Problem: find the pressure at which the lattice parameter c of TiSi (Cmmm) reaches 3.7535 Å within 0.0020 Å. The lattice parameter c is calculated with LDA in CP2K. Runs can be performed at 0, 2.5, 5 and 7.5 GPa, and at no other setting.

The search begins at 0 GPa, where the value obtained is 3.7657 Å.

It is known that pressure usually shortens the lattice parameters. With the present value too high, the next run uses 5 GPa and gives 3.7435 Å.

A straight line through the two most recent runs puts the target at roughly 2.7 GPa. The next run uses 2.5 GPa, the closest possible setting, and yields 3.7546 Å.

The result lies within the tolerance, so the search ends here.